Which of these 13 films that contain sulfur has an electron affinity of 3.200 eV, within 0.100 eV? The electron affinity is calculated for one candidate at a time with LAK in VASP. Before the calculations, each structure was relaxed with r2SCAN. For reference, the table below gives the band gap of the candidates, taken from earlier calculations.

| candidate | crystal structure | film | band gap (eV) |
|---|---|---|---|
| ZnS(110) | zinc blende | 15.4 Å | 3.2 |
| Li2GePbS4(100) | I-42m | 16.2 Å | 2.3 |
| BiSI(010) | Pnma | 8.4 Å | 2.5 |
| Na3SbS4(001) | I-43m | 17.8 Å | 2.8 |
| HgPbS2(11-20) | R3m | 6.1 Å | 1.8 |
| Ga2SeS(100) | Pmn2_1 | 9.3 Å | 1.5 |
| HfSnS4(110) | Imma | 10.3 Å | 1.6 |
| K2S(111) | antifluorite | 12.9 Å | 2.4 |
| Cd2SeS(100) | Pmn2_1 | 8.4 Å | 2.1 |
| CdHgSeS(11-20) | P3m1 | 8.5 Å | 1.7 |
| KSbS2(001) | C2/c | 11.7 Å | 1.7 |
| Cd4PbS5(010) | C2/m | 7.8 Å | 1.3 |
| BaCSNCl(010) | P2_1/m | 9.3 Å | 4.6 |

Earlier results for films that contain sulfur show that those with a larger band gap mostly have a smaller electron affinity. We use this to choose the next candidate.

Candidate one is CdHgSeS(11-20), which gives 4.359 eV. That is too high, so next is a crystal with a larger band gap. This is BiSI(010), at 2.5 eV, and it gives 3.807 eV. By a linear estimate, the target needs a band gap of about 3.4 eV. Among the remaining crystals, ZnS(110) is closest at 3.2 eV. Its result is 3.215 eV. Found it after three runs. The search ends.